The aim is to find, among 10 point defects in crystals that contain tellurium, a crystal whose maximum gap near the Fermi level is 0.404 eV to within 0.030 eV. Candidates were calculated one after another using PBEsol in GPAW.

For each candidate, the distance to the site's neighbours has already been calculated. These values are collected below.

```
candidate   crystal structure                             defect  mean distance to neighbours (Å)
MgCdTeS                   R3m         Cu-doped, cell of 28 atoms                            2.410
Sb4AsTe4Br                  –                      25% Mg, sheet                            2.989
GaTe                        –                    5.56% Si, sheet                            2.571
GeSb2Te4                    –                    12.5% Si, sheet                            2.864
ZnCdTe2                 P-4m2                           12.5% Bi                            2.732
Cd4Te3Se                  R3m         Sb-doped, cell of 32 atoms                            2.744
Zn4Te3Se                 Amm2                           6.25% Ga                            2.692
GeSnTeSe                  R3m                            14.3% I                            3.176
WTe2                        –  As-doped, sheet, cell of 36 atoms                            2.559
Ge6Te5S                    P1         Ga-doped, cell of 24 atoms                            2.949
```

Within point defects in crystals that contain tellurium, the distance to the site's neighbours and the maximum gap near the Fermi level have mostly moved in opposite directions in earlier results, those with a larger distance to the site's neighbours having a smaller maximum gap near the Fermi level. The next candidate is chosen accordingly.

1. The first candidate is Ga-doped Ge6Te5S, whose maximum gap near the Fermi level comes out as 0.210 eV.
2. To raise the result, a candidate with a smaller distance to the site's neighbours is needed. GeSb2Te4 with 12.5% Si, at 2.864 Å, gives 0.393 eV.

Since the value is within the tolerance, this crystal is identified as the one sought, and no further candidates need to be examined.